At which biaxial strain in the (0001) plane does the effective hole mass of W2Mo2TeSe7 (P3m1) reach 1.038 mₑ, to within 0.020 mₑ? We answer this with PBE+D3(BJ) calculations in GPAW. We can run the calculations at 0, +1, +2 and +3 %, and at no other settings.

At +1 %, the first result is 1.154 mₑ.

The value is above the target. Since one run gives no direction, we try 0 % next, which gives 1.322 mₑ.

A straight line through the two latest results hits the target at about +1.7 %. The closest setting is +2 %, with a result of 1.034 mₑ.

This result is close enough to 1.038 mₑ, so we stop here.